The minimum direct gap of Ga2AsP (R3m) depends on the biaxial strain in the (11-20) plane. Target: 0.39 eV, tolerance 0.02 eV. Each run is a PBE calculation in GPAW 26.7.0. The run grid is fixed at -1.5, -0.75, 0, +0.75 and +1.5 %. Points between these settings cannot be run.

First run, at 0 %: 0.67 eV.

That is too high. One run does not show which way to go, so a second run is made at -0.75 %. It gives 0.72 eV.

That step moved away from the target. A run on the other side, at +0.75 %, gives 0.54 eV.

A linear estimate puts the target near +2.00 %. The run at +1.5 %, the nearest available, gives 0.40 eV.

This falls within the tolerance, and the search is done.